The search covers 11 point defects in crystals that contain boron and seeks a defect formation energy of 3.3 eV, within 0.2 eV. Each step is one PBEsol calculation in Quantum ESPRESSO.

Earlier calculations give the maximum shift of a host atom of each candidate:

| candidate | crystal structure | defect | max. shift of a host atom (Å) |
|---|---|---|---|
| Al3B5N8 | Cm | Al vacancy (site 1 of 3), cell of 31 atoms | 0.189 |
| LaRh3B2 | P6/mmm | La vacancy, cell of 35 atoms | 0.459 |
| HfB2 | P6/mmm | B vacancy, cell of 23 atoms | 0.041 |
| LiBO2 | P2_1/c | O vacancy (3-fold site), cell of 31 atoms | 0.646 |
| RuB2 | Pmmn | Ru vacancy, cell of 23 atoms | 0.132 |
| B5As2P3 | R3m | Li interstitial, cell of 41 atoms | 0.053 |
| B6P5N | Cm | B vacancy (site 2 of 4), cell of 35 atoms | 0.337 |
| Al3BAs2P2 | P3m1 | Al-on-As antisite (next to 1 Al and 3 B), cell of 32 atoms | 0.085 |
| Mg2VBO6 | R3 | B vacancy, cell of 39 atoms | 0.566 |
| Al2FeB6 | C2/m | B-on-Al antisite, cell of 27 atoms | 0.136 |
| B5SbAs4 | R3m | As vacancy (site 2 of 4), cell of 29 atoms | 0.184 |

Since earlier results for point defects in crystals that contain boron mostly pair a larger maximum shift of a host atom with a higher defect formation energy, the search is guided by the maximum shift of a host atom.

1. For the Al-on-As antisite in Al3BAs2P2, the first candidate, the defect formation energy is 1.9 eV.
2. Too low, so next a crystal with a larger maximum shift of a host atom: the Al vacancy in Al3B5N8, at 0.189 Å. It gives 6.8 eV.
3. A straight line through the last two results puts the target at a maximum shift of a host atom of about 0.115 Å. Of those left, the Ru vacancy in RuB2 (0.132 Å) is nearest and gives 3.4 eV.

With this result the target 3.3 eV is met, and this crystal is the answer.